To establish the strain along [100] under uniaxial stress at which the minimum direct gap of Si3SnO8 (Immm) equaled 4.775 eV to within 0.010 eV, a series of r2SCAN calculations was run in VASP. Only the settings -2.25, -1.5, -0.75 and 0 % were available for the calculations.

A first calculation was performed at 0 % and yielded 4.525 eV. Since the opening run at an outermost setting fell short of the target, the search continued on the one remaining side, with -1.5 %, which yielded 4.695 eV. A linear estimate based on the last two runs gave about -2.21 %, and the next calculation was made at the nearest setting, -2.25 %. It gave 4.780 eV. This met the target of 4.775 eV within the tolerance, completing the search after three runs.